Target: a change in volume per atom of −16.38 % for Sr2TiBr2N2 (I4/mmm), within 0.50 %, set by pressure. Runs use PBEsol in ABINIT. Runs can be performed at 5, 10, 15 and 20 GPa and at no other setting.

Starting at 20 GPa gives −19.26 %. With the first run at an extreme setting giving too low a value, the search can continue on one side only. It continues with 10 GPa, which gives −13.15 %. The last two runs, joined by a straight line, reach the target at about 15.3 GPa. The run at 15 GPa, the nearest setting, yields −16.52 %. The target −16.38 % is met within the tolerance, which ends the search after three runs.